This entry records a search among 11 films with (100) faces for one with an ionisation energy of 4.7 eV, within 0.1 eV. Candidates are calculated one after another with PBEsol+D3(BJ), using SIESTA. Earlier calculations give the following band gap for the candidates:

```json
[
  {"candidate": "ZnCdO2(100)", "crystal structure": "Pmn2_1", "film": "8.5 Å", "band gap (eV)": 0.8},
  {"candidate": "AlIn2Sb3(100)", "crystal structure": "I-4m2", "film": "4.6 Å", "band gap (eV)": 1.1},
  {"candidate": "Si3GeO8(100)", "crystal structure": "Cmmm", "film": "9.1 Å", "band gap (eV)": 2.7},
  {"candidate": "Cd2TeSe(100)", "crystal structure": "Pmn2_1", "film": "8.9 Å", "band gap (eV)": 1.8},
  {"candidate": "La3Ga3S2O7(100)", "crystal structure": "–", "film": "8 Å, S at the surface", "band gap (eV)": 1.6},
  {"candidate": "Zn3SeS2(100)", "crystal structure": "Imm2", "film": "9.6 Å", "band gap (eV)": 2.5},
  {"candidate": "In2PBr(100)", "crystal structure": "Pmn2_1", "film": "6.2 Å", "band gap (eV)": 0.3},
  {"candidate": "LaGaO3(100)", "crystal structure": "–", "film": "8 Å, O at the surface", "band gap (eV)": 2.5},
  {"candidate": "ZnHgF4(100)", "crystal structure": "Cmmm", "film": "7.0 Å", "band gap (eV)": 2.2},
  {"candidate": "ZnO(100)", "crystal structure": "P4_2/mnm", "film": "11.0 Å", "band gap (eV)": 1.2},
  {"candidate": "La3Ga3Se2O7(100)", "crystal structure": "–", "film": "8 Å, Se at the surface", "band gap (eV)": 0.9}
]
```

The choice is guided by earlier results for films with (100) faces: in these, the ionisation energy is mostly higher where the band gap is larger. First, La3Ga3S2O7(100) is calculated: 6.4 eV. As the result is too high, the search moves to a smaller band gap, choosing In2PBr(100) (0.3 eV). This gives 4.7 eV. The search is complete after two runs, as this is the crystal sought.